Goal: find the share of Si replaced by Ti that brings the density of SiO2 (P3_121) to 2.493 g/cm³, give or take 0.010 g/cm³. Method: MACE-MPA-0, code: MACE 0.3.16. Calculations can be done at 0, 33.3, 66.7 and 100 %, and at no other setting.

At 66.7 % the result is 2.345 g/cm³.
Below target. To learn which way the value moves, we run at 33.3 % as well and obtain 2.424 g/cm³.
Fitting a straight line to the last two runs gives an estimate of about 4 %. We take 0 %, as close as we can get, and obtain 2.487 g/cm³.
That is within the tolerance, so the search ends here.